The question now is at which biaxial strain in the (001) plane the minimum direct gap of SnCO4 (Cc) reaches 3.37 eV, to within 0.01 eV. I answer it with LAK calculations in VASP 6.6.1. Before these calculations, the structures had been relaxed with another method, namely PBEsol. For this question I work with the settings -2, -1, 0, +1 and +2 % only, because those are the ones at which a run can be done.

At 0 % I obtain 3.26 eV. So far the result is too low, but one point alone does not show the direction. At +1 % I obtain 3.20 eV. From a straight line through the two latest points I estimate about −1.8 %. So I run at −2 %, the nearest setting available, and find 3.37 eV. That is within the tolerance, so I stop here.